Looking for the biaxial strain in the (0001) plane that gives AlInO3 (P6_3/mmc) a band gap of 4.06 eV (within 0.02 eV). Using HSE06@PBE in GPAW. Crystal structures: relaxed with r2SCAN first. The values here were calculated on those. The available settings are -1.5, -0.75, 0, +0.75 and +1.5 %. Nothing in between can be run.

At 0 % the value is 4.00 eV.

Too low. One run does not show which way to go. Second run at +1.5 %: 3.84 eV.

A line through the last two points hits the target near -0.56 %. Closest option is -0.75 %. Got 4.09 eV.

No setting meets the target. The target of 4.06 eV lies between the results for -0.75 % and 0 %. Neither result is within the tolerance. The closest is -0.75 %, with 4.09 eV. A straight line between the two results reaches 4.06 eV at about -0.50 %.